Searching films that contain carbon for a target ionisation energy

Using PBEsol in GPAW, we calculated the ionisation energy for one candidate at a time in order to find which of 13 films that contain carbon reaches 2.500 eV within 0.080 eV. For reference, the previously calculated mean nearest-neighbour distance of each candidate is given in the table.

| candidate | crystal structure | film | mean nearest-neighbour distance (Å) |
|---|---|---|---|
| Al2CO(11-20) | P-6m2 | 3.5 Å | 1.908 |
| SnGeSiC(11-20) | R3m | 7.4 Å | 2.052 |
| In2CS(11-20) | P3m1 | 7.6 Å | 2.232 |
| BaMgC2O6(11-20) | R-3m | 10.1 Å | 1.498 |
| Sr2Li2TeC(100) | Pmn2_1 | 8.2 Å | 2.415 |
| Nb2SeCO2(100) | P2_1 | 10.9 Å | 2.018 |
| In2TeC(11-20) | R3m | 5.9 Å | 2.323 |
| Si5C3(010) | Cm | 6.4 Å | 1.794 |
| Si3Ge4C(010) | Cm | 3.8 Å | 2.102 |
| Si3GeC2(110) | C222_1 | 13.6 Å | 2.003 |
| Al2TeC(11-20) | R3m | 5.4 Å | 2.095 |
| SiC2(11-20) | P-3m1 | 4.4 Å | 1.570 |
| Si2Ge5C(11-20) | P3m1 | 9.4 Å | 2.232 |

Earlier data for films that contain carbon suggest that the mean nearest-neighbour distance and the ionisation energy vary in opposite directions: where the mean nearest-neighbour distance is larger, the ionisation energy is mostly lower. The choice of candidates followed this pattern.

BaMgC2O6(11-20) was calculated first, with an ionisation energy of 6.561 eV. To lower the value, a candidate with a larger mean nearest-neighbour distance was selected. Sr2Li2TeC(100), with 2.415 Å, gave 2.509 eV. This crystal thus satisfies the target of 2.500 eV and concludes the search.